# Search over biaxial strain in the (110) plane for a target minimum direct gap of GaAs (zinc blende)

For GaAs (zinc blende), the biaxial strain in the (110) plane is sought at which the minimum direct gap equals 0.224 eV to within 0.010 eV. The runs were made in GPAW with PW91+SOC. The crystal structures had been relaxed with PBEsol before these calculations were made. The runs are limited to -2, -1, 0 and +1 %, and no other settings can be calculated.

A first run was made at -1 %, giving 0.448 eV. The result is too high. Since one run does not show which way to go, a second run was made at 0 %, giving 0.382 eV. The next run was made further along, at +1 %, because the last step had not gone far enough. It gave 0.225 eV. The value is accepted, since it falls within the tolerance of the target. The search ends after three runs.

All runs described above are listed below in the order in which they were carried out.

```
strain (%)  minimum direct gap (eV)
-1                            0.448
0                             0.382
1                             0.225
```